Calculations with PET-OMAD-S in UPET were used to locate the strain along [100] under uniaxial stress at which the volume per atom of CoNiSi2 (P2_1) came to 10.709 Å³, within 0.006 Å³. Only the settings -3, -2, -1 and 0 % were available for the calculations.

The starting point was -3 %, with a result of 10.676 Å³. The value obtained so far was too low. Since stretching a crystal usually gives it more volume, the search moved to -1 %, which gave 10.751 Å³. A linear estimate from the last two runs placed the target near -2.1 %. The run at -2 %, the closest available setting, yielded 10.713 Å³. The target of 10.709 Å³ was thus met within the tolerance, and no further runs were made.